## Screening crystals of space group P-31m that contain oxygen for a target mean nearest-neighbour distance

SevenNet-l3i5 calculations in SevenNet 0.13.0, one candidate at a time, are used to find which of 13 crystals of space group P-31m that contain oxygen reaches a mean nearest-neighbour distance of 1.89 Å within 0.01 Å.

Already known for all candidates is the mean atomic mass, shown below.

\begin{tabular}{lr}
\hline
candidate & mean atomic mass (u) \\
\hline
PbSb2O6 & 60.75 \\
SrPbSb4O12 & 54.10 \\
PbAs2O6 & 50.34 \\
ZnPbSb4O12 & 52.87 \\
SrBi2O6 & 66.84 \\
CaPbSb4O12 & 51.46 \\
AlInCu2O4 & 41.61 \\
MgPbSb4O12 & 50.59 \\
CdPbSb4O12 & 55.48 \\
Y6O & 78.49 \\
AlGaCu2O4 & 35.97 \\
Ti6O & 43.31 \\
CoAs2O6 & 33.86 \\
\hline
\end{tabular}

The choice is guided by earlier results for crystals of space group P-31m that contain oxygen: those with a higher mean atomic mass mostly have a larger mean nearest-neighbour distance. PbAs2O6 is tried first, with a mean nearest-neighbour distance of 1.95 Å. This is too high, so a crystal with a lower mean atomic mass follows: Ti6O (43.31 u), giving 2.11 Å. The result of Ti6O moved away from the target, against the rule of thumb, so the mean atomic mass is not all that counts. The search continues. Since the value lies above the target, we turn to CoAs2O6, whose mean atomic mass is lower at 33.86 u. It gives 1.90 Å. With this result, the crystal matching 1.89 Å is found.